Among 10 crystals that contain tellurium, I looked for one with an effective electron mass of 0.04 mₑ, within 0.01 mₑ. I calculated the effective electron mass with WC in GPAW, one candidate at a time. The structures used here had already been relaxed with r2SCAN. The table below lists the minimum direct gap of each candidate, taken from earlier calculations.

```
candidate           minimum direct gap (eV)
Cd4Te3Se (Pmm2)                         0.4
InCu2BTe4 (I-4)                         0.6
Zn3Te2Se (Imm2)                         1.0
AlGaAg2Te4 (I-4)                        0.6
Zn4Te3Se (P-4m2)                        1.0
Ca4Te3Se (P-4m2)                        2.4
CsAu3Te2 (P-3m1)                        2.3
KTeCN (Pbcm)                            2.9
Cd2Pb2Te3Se (P3m1)                      1.2
ZnPbTeSe (P3m1)                         0.9
```

Among crystals that contain tellurium, the earlier calculations mostly pair a larger minimum direct gap with a larger effective electron mass. I applied this rule only to crystals that contain tellurium when choosing the next candidate.

First I calculated Zn4Te3Se and got 0.08 mₑ.

To bring the value down, I turned to a crystal with a smaller minimum direct gap. That was ZnPbTeSe, at 0.9 eV, which gave 0.38 mₑ.

Against the rule of thumb, ZnPbTeSe took the value further from the target. The minimum direct gap evidently does not decide everything, but I continued the search. Since the result was too high, the next candidate needed a smaller minimum direct gap. I chose Cd4Te3Se, with 0.4 eV, and got 0.04 mₑ.

With this result within the tolerance, the search is over after three runs, and this is the crystal I was after.